Finding the biaxial strain in the (0001) plane at which ZrHf2Se2S4 (P3m1) reaches a target effective hole mass

The task is to find the biaxial strain in the (0001) plane at which ZrHf2Se2S4 (P3m1) has an effective hole mass of 0.329 mₑ, to within 0.002 mₑ. Calculations with r2SCAN+rVV10, performed in VASP 6.6.1, provide the answer. Before the present calculations, all structures were relaxed with PBE+D3(BJ). Runs are available at -1, -0.5, 0, +0.5 and +1 % and at no other settings.

At 0 %, the calculation yields 0.333 mₑ.

The result exceeds the target. With only one run, the direction is not yet known, so +0.5 % is tried next, giving 0.338 mₑ.

According to a straight line through the last two points, the target lies at roughly −0.40 %. At −0.5 %, the nearest available setting, the value is 0.328 mₑ.

This result lies within the tolerance of the target, and the search ends here.